Among 11 films that contain arsenic, one is sought whose electron affinity equals 3.545 eV to within 0.050 eV. Calculations with PBE in GPAW with local orbitals are made for a single candidate at a time. Structural relaxation was carried out separately, with PBEsol, before the present calculations were run. The band gap of each candidate is known from earlier calculations and is listed below.

| candidate | crystal structure | film | band gap (eV) |
|---|---|---|---|
| Al3Ga2As2P3(010) | Cm | 3.9 Å | 2.0 |
| Al3SbAs2(100) | Imm2 | 8.3 Å | 1.0 |
| Al2GaAsP2(010) | Imm2 | 17.6 Å | 1.0 |
| Ga3As2P(100) | Imm2 | 5.9 Å | 0.3 |
| CdGeAsP(11-20) | R3m | 8.2 Å | 0.5 |
| GaInAsN(11-20) | P3m1 | 5.6 Å | 0.5 |
| Ga2AsP(11-20) | R3m | 5.9 Å | 0.3 |
| CdSnAs2(110) | I-42d | 8.6 Å | 0.7 |
| Ga2SbAs(11-20) | R3m | 4.2 Å | 1.3 |
| In3SbAs2(11-20) | P3m1 | 4.4 Å | 1.4 |
| Cd2AsI(11-20) | R3m | 6.7 Å | 1.5 |

The choice is guided by earlier results for films that contain arsenic, in which a larger band gap usually accompanies a smaller electron affinity.

The search starts with GaInAsN(11-20), which gives 4.547 eV.

The result lies above the target. The next choice, Cd2AsI(11-20), has a larger band gap of 1.5 eV and gives 3.719 eV.

Since the result is above the target, Al3Ga2As2P3(010) is chosen next for its larger band gap of 2.0 eV. Its result is 3.559 eV.

This meets the target of 3.545 eV to within tolerance, and the search among the crystals ends.